In this example we ask at which thickness of a film with (001) faces the band gap of MgO (rock salt) reaches 3.79 eV, within 0.01 eV. We answer the question with calculations using vdW-DF-cx in SIESTA. In the present case, a calculation can be run at 6.3, 8.4, 10.5 and 12.6 Å only.

To begin with, we try 10.5 Å, and the result is 3.84 eV. Because the value is too high and one run gives no sense of direction, we make a second run, at 8.4 Å. This gives 3.79 eV. This is within the tolerance of the target, so the search ends here after two runs.